Which of 15 crystals of 5 elements has a band gap of 1.72 eV, within 0.10 eV? I calculated the band gap with PBE in CP2K, one candidate at a time. I used crystal structures that had already been relaxed with PBEsol. Each candidate's mean atomic mass was available before the search:

| candidate | mean atomic mass (u) |
|---|---|
| Al2Ga3InAs4P2 (Cm) | 61.63 |
| BaSrZrTiO6 (F-43m) | 46.00 |
| RbKLa2Mg4O8 (I4/mmm) | 39.22 |
| BaYCrCuO5 (P4mm) | 46.86 |
| BaSrZrSnO6 (P4mm) | 53.09 |
| Mg2ZrHf2TiO10 (Cm) | 44.04 |
| CrWMoTeO12 (P4) | 40.71 |
| SiGeSnPbO8 (Imm2) | 46.22 |
| AlGaIn4Sb2As4 (P3m1) | 91.60 |
| Co2NiPtSi2Ge2 (I4mm) | 71.63 |
| SrMgHfTiO6 (Pmm2) | 43.43 |
| Sc2Nb2Al3GaSb4 (Cm) | 76.12 |
| ZrHfTi2Pb4O12 (I4mm) | 69.31 |
| ZrHfCoNi3Si4 (P2) | 61.71 |
| NaSrHfBiO6 (F-43m) | 59.41 |

Earlier results for crystals of 5 elements show that those with a higher mean atomic mass mostly have a smaller band gap, and I used this to guide my choice.

1. The first candidate is SrMgHfTiO6, and its band gap comes out as 2.67 eV.
2. The value is too high, so the next candidate has a higher mean atomic mass: BaSrZrSnO6, at 53.09 u, giving 2.38 eV.
3. The linear estimate from the last two results is a mean atomic mass of about 75.07 u. Sc2Nb2Al3GaSb4, with 76.12 u, is nearest among those left and gives 0.00 eV.
4. A straight line through the last two results puts the target at a mean atomic mass of about 59.48 u. Of the remaining candidates, NaSrHfBiO6 comes nearest (59.41 u), and it gives 1.66 eV.

With this, the search is over: this crystal is the one I was after.